The aim is to find, among 10 sheets that contain boron, one with an in-plane Young's modulus of 85.20 N/m, within 3.00 N/m. Candidates are calculated one at a time with PBE in VASP 6.6.1. Values of the mean nearest-neighbour distance from earlier calculations are collected below for all candidates.

| candidate | mean nearest-neighbour distance (Å) |
|---|---|
| B4PN3 | 1.52 |
| BSb | 2.16 |
| AlB3N4 | 1.50 |
| AlBN2 | 1.54 |
| BAs | 1.96 |
| B4P3N | 1.65 |
| B2PN | 1.56 |
| Al3BN4 | 1.62 |
| BP | 1.85 |
| Al2BN3 | 1.58 |

Earlier results for sheets that contain boron show that those with a larger mean nearest-neighbour distance mostly have a lower in-plane Young's modulus, and this guides the choice.

First, B4PN3 is calculated, giving 209.58 N/m. Since the result is too high, BSb is chosen for its larger mean nearest-neighbour distance (2.16 Å). It gives 87.05 N/m. With the target of 85.20 N/m met within the tolerance, this crystal is the one that was looked for.